At which strain along [001] under uniaxial stress does the volume per atom of InCuW2O8 (P2) reach 11.472 Å³, within 0.005 Å³? PBEsol calculations in Quantum ESPRESSO answer this. The accessible settings are limited to -2, -1, 0, +1 and +2 %.

Starting at 0 %, the value is 11.493 Å³.

The current value is too high, and stretching a crystal usually gives it more volume. This points to -1 % as the next setting. It gives 11.473 Å³.

That result meets the target of 11.472 Å³ within the tolerance. The search stops after two runs.